Here we have 14 crystals of space group P2_1, and we look for one with a band gap of 4.834 eV, within 0.200 eV. The band gap is calculated for one candidate at a time with HSE06 in VASP. The crystal structures themselves come from an earlier relaxation with PBEsol, a separate method. For every candidate, the mean atomic mass is known in advance:

```json
[
  {"candidate": "WMoO6", "mean atomic mass (u)": 47},
  {"candidate": "Pd2SiGe", "mean atomic mass (u)": 78},
  {"candidate": "AlNO4", "mean atomic mass (u)": 17},
  {"candidate": "YAlInN3", "mean atomic mass (u)": 45},
  {"candidate": "SnSiO4", "mean atomic mass (u)": 35},
  {"candidate": "SiGeAs2O", "mean atomic mass (u)": 53},
  {"candidate": "Al2GaInSbAs3", "mean atomic mass (u)": 73},
  {"candidate": "LuNbO4", "mean atomic mass (u)": 55},
  {"candidate": "WTeO6", "mean atomic mass (u)": 51},
  {"candidate": "AlInBN3", "mean atomic mass (u)": 32},
  {"candidate": "ZrNbNO3", "mean atomic mass (u)": 41},
  {"candidate": "ZrHfO4", "mean atomic mass (u)": 56},
  {"candidate": "Pt2Bi3P", "mean atomic mass (u)": 175},
  {"candidate": "HfNbNO3", "mean atomic mass (u)": 56}
]
```

Here is a helpful pattern from earlier results: among crystals of space group P2_1, the band gap mostly falls as the mean atomic mass rises. So we let the mean atomic mass guide our choice.

For YAlInN3, the first one we try, the band gap is 3.213 eV. That is too low, so next we try a crystal with a lower mean atomic mass: AlNO4, whose mean atomic mass is 17 u. It gives 7.528 eV. A straight line through the last two results puts the target at a mean atomic mass of about 34 u. Of the crystals left, SnSiO4 comes nearest, with 35 u, and it gives 4.956 eV. With 4.956 eV for SnSiO4, we have reached the target of 4.834 eV, after three runs.